Target: density of CdSbS2Br (C2/m) at 5.32 g/cm³ ± 0.01 g/cm³. Variable: strain along [100] under uniaxial stress. Method PBEsol, program VASP 6.6.1. Runs are available only at -3, -1.5, 0 and +1.5 %.

Start at 0 %. Result: 5.26 g/cm³.

The result is too low, and stretching a crystal usually lowers its density. That points to -3 %, which was run next and gives 5.32 g/cm³.

That meets the tolerance. No further runs needed.